Finding the right minimum direct gap among films that contain scandium

To find which of 11 films that contain scandium has a minimum direct gap of 0.5 eV within 0.1 eV, we run PBEsol calculations in Quantum ESPRESSO 7.5, one candidate at a time. The table below summarizes what earlier calculations give for the mean nearest-neighbour distance of each candidate.

| candidate | crystal structure | film | mean nearest-neighbour distance (Å) |
|---|---|---|---|
| ScInO3(11-20) | P3m1 | 8.4 Å | 2.032 |
| ScGaN2(11-20) | P3m1 | 10.1 Å | 1.946 |
| ScAlO3(100) | C2/m | 6.2 Å | 1.829 |
| Y2Sc2InN5(110) | I4mm | 7.0 Å | 2.227 |
| ScInN2(11-20) | R-3m | 6.5 Å | 2.118 |
| Sc3InN4(110) | P4/mmm | 4.5 Å | 2.141 |
| ScBS3(100) | I-4m2 | 3.4 Å | 2.013 |
| Sc2O3(0001) | P-3m1 | 16.7 Å | 2.098 |
| Y2Sc3N5(100) | C2/m | 19.0 Å | 2.200 |
| Sc2InN3(100) | C2/m | 6.8 Å | 2.226 |
| Sc2GeTe3Se(100) | Imm2 | 14.3 Å | 2.699 |

The choice is guided by earlier results for films that contain scandium: those whose mean nearest-neighbour distance is larger mostly have a minimum direct gap that is smaller.

First up is Sc2InN3(100), which gives 0.9 eV. Since the result is above the target, the next candidate should have a larger mean nearest-neighbour distance. We pick Y2Sc2InN5(110) (2.227 Å), which gives 0.9 eV. Too high, so a larger mean nearest-neighbour distance is called for. The next choice is Sc2GeTe3Se(100), at 2.699 Å, and it yields 0.5 eV. So this crystal is the one sought, found in three runs.